We search for the biaxial strain in its plane that brings the mean nearest-neighbour distance of InS (single layer) to 2.494 Å within 0.001 Å, using LDA in VASP. We can run calculations only at -1, -0.5, 0, +0.5 and +1 %.

The first run, at 0 %, gives 2.501 Å. The current result is too high, and stretching a crystal usually moves its atoms apart. The search therefore tries -1 % next and obtains 2.494 Å. This lies within the tolerance around the target of 2.494 Å, so the search stops after two runs.